The aim is to find the strain along [0001] under uniaxial stress at which the mean nearest-neighbour distance of Si3Ge7 (R3m) reaches 2.4548 Å, within 0.0010 Å. This is determined by calculations with PBE in GPAW 26.7.0. Runs can be performed at 0, +1.5, +3 and +4.5 %, and at no other setting.

Starting at 0 %, the calculation returns 2.4364 Å.

It is known that stretching a crystal usually moves its atoms apart. As the value was too low, the search moved to +3 %, and the result was 2.4542 Å. This lies within the tolerance of the target value, and the search ends here.